One at a time, 10 crystals that contain cobalt are calculated with PBEsol in VASP 6.6.1 until one gives a formation energy of −0.130 eV/atom within 0.020 eV/atom. For every candidate, mean atomic mass is known in advance:

\begin{tabular}{lr}
\hline
candidate & mean atomic mass (u) \\
\hline
Al2Co3Au3 (Fmmm) & 102.7 \\
MnFe2Co5Pt4 (Pmmm) & 103.5 \\
Zr2CoCu (Pm) & 76.2 \\
Ti2CoCuSn2 (P3m1) & 75.9 \\
CoHgSeO (P3m1) & 88.6 \\
Al2CoIr (Heusler) & 76.3 \\
Co2W2BAs (Pmn2\_1) & 95.2 \\
ZrTi2CoSi4 (Pmm2) & 44.8 \\
CoCu2S4 (Imma) & 44.9 \\
CoPd (Pmmm) & 82.7 \\
\hline
\end{tabular}

Among crystals that contain cobalt, a higher mean atomic mass has mostly gone with a higher formation energy in earlier results. The choice of candidates follows this trend.

The calculation for Ti2CoCuSn2 comes first and returns −0.364 eV/atom.

Next is Co2W2BAs, whose mean atomic mass of 95.2 u is higher. Its result is −0.232 eV/atom.

A higher mean atomic mass is needed, and MnFe2Co5Pt4 (103.5 u) is calculated next, returning −0.097 eV/atom.

From a straight line through the two latest points, the target lies near a mean atomic mass of 101.5 u. We calculate Al2Co3Au3, at 102.7 u, and obtain −0.136 eV/atom.

This identifies the crystal sought, which concludes the search.